Calculations with SevenNet-0 in SevenNet were used to find the thickness of a film with (100) faces at which MgGeN2 (Pna2_1) attains a mean nearest-neighbour distance of 1.884 Å, within 0.003 Å. Runs are restricted to the settings 5.5, 8.2, 11 and 13.7 Å.

A first run was made at 8.2 Å and gave 1.869 Å. As the value was too low and the direction of change was not yet known, a second run was made at 5.5 Å. It gave 1.838 Å.

The last step went in the wrong direction, so the next run was made on the other side, at 13.7 Å. It gave 1.894 Å. Since the target falls between the values obtained at 8.2 Å and 13.7 Å, the next run was placed at 11 Å, giving 1.885 Å. As this falls within the tolerance, no further settings were examined.

The calculations described above are collected in the table that follows, in the order in which they were made.

```
thickness (Å),mean nearest-neighbour distance (Å)
8.2,1.869
5.5,1.838
13.7,1.894
11,1.885
```